Calculations with PBE in CP2K 2026.2 are used to locate the biaxial strain in the (0001) plane at which the maximum zone-centre phonon frequency without LO shift of CrC (WC type) reaches 621.8 cm⁻¹ to within 0.9 cm⁻¹. Runs are limited to -3, -2, -1 and 0 %, and no intermediate settings are available.

At 0 %, the starting point, the result is 609.5 cm⁻¹.

At the extreme setting used first, the value was too low. Settings on one side are therefore the only ones left, and -2 % was tried next. It gave 622.3 cm⁻¹.

This agrees with the target of 621.8 cm⁻¹ within the tolerance, and the search ends after two runs.

Between the runs, the value 621.8 cm⁻¹ itself would correspond to roughly -1.92 %.